For 10 crystals that contain hafnium, the question is which one has a formation energy of −0.588 eV/atom within 0.040 eV/atom. Runs use PET-OMat-S with UPET, one crystal at a time.

Earlier calculations give the mean nearest-neighbour distance of each candidate, listed below.

<table>
<tr><th>candidate</th><th>mean nearest-neighbour distance (Å)</th></tr>
<tr><td>HfVGe2 (R-3m)</td><td>2.568</td></tr>
<tr><td>Hf3Ga2W3 (R32)</td><td>2.672</td></tr>
<tr><td>ZrHfN (Pm)</td><td>2.245</td></tr>
<tr><td>Hf3VWC5 (R3m)</td><td>2.222</td></tr>
<tr><td>BaHfIr6Si4 (P6/mmm)</td><td>2.559</td></tr>
<tr><td>HfNb5N6 (P-6m2)</td><td>2.229</td></tr>
<tr><td>Hf2WC3 (I4/mmm)</td><td>2.228</td></tr>
<tr><td>HfTiNbN3 (I4mm)</td><td>2.155</td></tr>
<tr><td>HfTi2AlN (Cmcm)</td><td>2.265</td></tr>
<tr><td>Hf3C2 (P4/mbm)</td><td>2.367</td></tr>
</table>

In earlier results for crystals that contain hafnium, those whose mean nearest-neighbour distance is larger mostly have a higher formation energy. The selection follows this rule, restricted to crystals that contain hafnium. HfNb5N6 comes first and gives −1.185 eV/atom. The next candidate, BaHfIr6Si4, has a larger mean nearest-neighbour distance of 2.559 Å and gives −0.595 eV/atom. With this result the crystal meets the target of −0.588 eV/atom, after two runs in all.